Among 12 crystals of space group I-42d, one with a band gap of 1.9 eV within 0.1 eV is sought. Candidates are calculated one after another using HISS in the unnamed plane-wave code.

Earlier calculations give the mean nearest-neighbour distance of each candidate, as listed in the following table.

| candidate | mean nearest-neighbour distance (Å) |
|---|---|
| ZnGeP2 | 2.33 |
| InCuTe2 | 2.65 |
| GePbP2 | 2.47 |
| CdGeP2 | 2.38 |
| CdSiP2 | 2.32 |
| MgGeSb2 | 2.68 |
| GeS2 | 2.21 |
| AlCuS2 | 2.27 |
| YCuTe2 | 2.73 |
| CdSiAs2 | 2.42 |
| LiGaSe2 | 2.43 |
| GaAgSe2 | 2.47 |

Earlier results for crystals of space group I-42d show that those with a larger mean nearest-neighbour distance mostly have a smaller band gap. This trend guides the choice of candidates.

For the first candidate, GeS2, the calculation gives 4.3 eV. As the result exceeds the target, the next candidate has a larger mean nearest-neighbour distance. This is InCuTe2, at 2.65 Å, which gives 1.5 eV. This is too low, so a crystal with a smaller mean nearest-neighbour distance is taken next: GePbP2, whose mean nearest-neighbour distance is 2.47 Å. It gives 0.3 eV. With GePbP2, the result moves away from the target, which shows that the mean nearest-neighbour distance is not all that counts. The search is continued. A result below the target calls for a crystal with a smaller mean nearest-neighbour distance. The next candidate, CdSiP2 (2.32 Å), gives 2.3 eV. A linear estimate from the last two results puts the target near a mean nearest-neighbour distance of 2.35 Å. The nearest remaining candidate is ZnGeP2, at 2.33 Å, which yields 2.2 eV. Since the result is too high, CdSiAs2 is chosen next for its larger mean nearest-neighbour distance (2.42 Å). Its calculation yields 2.0 eV. This crystal thus meets the target of 1.9 eV within the tolerance and ends the search after six runs.